## SnO2 (rutile): finding the biaxial strain in the (001) plane that gives the wanted strain normal to the plane

The strain normal to the plane of SnO2 (rutile) should come to 0.644 % (tolerance 0.100 %). The biaxial strain in the (001) plane is varied, and each setting is calculated with rigid-ion Morse in LAMMPS 22 Jul 2025. Runs can be done only at -2, -1, +1 and +2 %.

Beginning with -2 %, the value comes out at 1.342 %. A crystal that is stretched in a plane usually gets thinner across it. With the value too high, that points to +1 % as the next setting. Result: -0.598 %. A straight line through the last two runs reaches the target at about -0.9 %. The nearest available setting is -1 %, which gives 0.648 %. Close enough to 0.644 %. Stopped after three runs.